The task is to determine the number of layers that brings the band gap of Ga2TeSe (P6_3mc) to 0.70 eV ± 0.05 eV, by calculations with r2SCAN+D3(BJ) in the unnamed code. Only the settings 1, 2, 3 and 4 layers can be computed.

A first calculation at 1 layer yields 1.74 eV. A value too high at the extreme setting leaves settings on one side only. Of these, 2 layers comes next. Its result is 1.39 eV. The target has not yet been reached in this direction, so 3 layers, further along, is tried next and gives 1.02 eV. Since the last change fell short of the target, the search goes further, to 4 layers. It yields 0.69 eV. This meets the tolerance. The search is complete.

All runs are collected in the following table, in chronological order.

```
layers  band gap (eV)
1                1.74
2                1.39
3                1.02
4                0.69
```